This brief seeks the share of Ba replaced by Sr that brings the band gap of Ba3Zr2SnO9 (Cmmm) to 4.404 eV within 0.010 eV, using r2SCAN in VASP. No settings other than 0, 33.3, 66.7 and 100 % are available for calculation.

The first run, at 0 %, gives 4.205 eV.

An extreme setting was tried first and gave too low a value. The remaining options all lie on one side, so 66.7 % comes next: 4.324 eV.

Moving on in the same direction to 100 % gives 4.402 eV.

The result is close enough to the target, and no further runs are needed.